I looked for a crystal among 12 films that contain gallium whose band gap is 1.37 eV, allowing 0.07 eV either way, using PBE in Quantum ESPRESSO 7.5 on one candidate at a time.

From earlier calculations I already have the mean nearest-neighbour distance for every candidate, listed below.

```
candidate          crystal structure    film  mean nearest-neighbour distance (Å)
GaInAsP(010)                  Pmc2_1   7.2 Å                               2.4981
Ga5As3P2(11-20)                  R3m   4.0 Å                               2.3725
Ga5AsP4(100)                    Imm2   5.9 Å                               2.3742
AlGa2B2P5(11-20)                 R3m   3.6 Å                               2.0813
Ga2AsP(110)                   Pmc2_1   6.9 Å                               2.3624
AlGa2In2P5(11-20)                R3m   4.0 Å                               2.3711
ScGaO3(001)                     C2/m  11.7 Å                               1.8917
Al3GaIn2N6(10-10)               P31m   4.9 Å                               1.9006
Ga2InAsP2(100)                  Imm2   8.1 Å                               2.4157
GaIn2SbP2(11-20)                P3m1   6.4 Å                               2.5380
AlGaO3(11-20)                    R3c   9.9 Å                               1.8709
GaN(10-10)                  wurtzite  13.9 Å                               1.9226
```

I rely on a trend seen in earlier results for films that contain gallium: those with a larger mean nearest-neighbour distance mostly have a smaller band gap.

1. The first candidate is GaInAsP(010), and its band gap comes out as 1.08 eV.
2. The result is too low. Next is Ga5AsP4(100), whose mean nearest-neighbour distance is smaller at 2.3742 Å, and it gives 0.48 eV.
3. Ga5AsP4(100) did not behave as the rule of thumb predicts and moved the value away from the target. I conclude that the mean nearest-neighbour distance is not everything and continue. To bring the value up I go to a smaller mean nearest-neighbour distance: AlGa2B2P5(11-20) at 2.0813 Å gives 1.38 eV.

The result is close enough to 1.37 eV, which makes this the crystal I was after.